Going through crystals of three elements to match a band gap

Let's search 13 crystals of three elements for one whose band gap comes to 2.852 eV, within 0.100 eV, calculating one candidate at a time with PW91 in GPAW. The table gives the mean atomic mass for all the candidates, known beforehand.

```
candidate                  mean atomic mass (u)
Cs2SnI6 (Fm-3m)                             127
GaAlN2 (R3m)                                 31
HfSnO4 (Cmmm)                                60
AlGaO3 (Cm)                                  29
NbW2C3 (P-6m2)                               83
AlTlH4 (I4/mcm)                              39
YScAs2 (P4/mmm)                              71
ZrTaSi2 (R-3m)                               82
Ga2AsP (R3m)                                 61
BaSnO3 (cubic perovskite)                    61
AlTlO2 (Fd-3m)                               66
LiAsSe2 (Cc)                                 60
InTlF6 (R-3)                                 54
```

Earlier results for crystals of three elements show that those with a higher mean atomic mass mostly have a smaller band gap, so we use that to choose.

1. First up is NbW2C3, at 0.000 eV.
2. This undershoots. The search turns to AlGaO3, whose mean atomic mass is lower at 29 u. The result is 2.805 eV.

That matches 2.852 eV, so the search ends here after two runs.